# Matching a wanted volume per atom among crystals that contain selenium

Here the aim is to find, among 12 crystals that contain selenium, one with a volume per atom of 26.140 Å³, within 0.400 Å³. The calculations use PBE in VASP 6.6.1 and cover one candidate at a time.

The candidates and their known values of mean atomic mass are shown below.

\begin{tabular}{lrr}
\hline
candidate & structure & mean atomic mass (u) \\
\hline
Mg3ZnTe3Se & R3m & 75 \\
ZnCd2NiSe4 & Pm & 83 \\
Zn2CdSeS2 & I-4m2 & 64 \\
Nb2Mo2Se5S & Pm & 80 \\
Cd2Pb2Te2SeS & P1 & 126 \\
Ge4SeS7 & R3m & 49 \\
Sn2SeS & Pmmn & 87 \\
CuSe & P6\_3/mmc & 71 \\
TiSnSe4 & Imma & 80 \\
Zn5Te3Se2 & C2/m & 87 \\
Cd3Te2Se & P-3m1 & 112 \\
ZnCd2SeS2 & Imm2 & 72 \\
\hline
\end{tabular}

Earlier results for crystals that contain selenium show that those with a higher mean atomic mass mostly have a larger volume per atom. This guides the choice.

The search begins with Cd2Pb2Te2SeS, which gives 30.531 Å³.

This lies above the target. A crystal with a lower mean atomic mass is tried next: Cd3Te2Se, at 112 u. The result is 27.098 Å³.

This is too high. So the next candidate should have a lower mean atomic mass. It is Sn2SeS, with a mean atomic mass of 87 u. It gives 26.293 Å³.

This is the crystal that was looked for. The search ends here.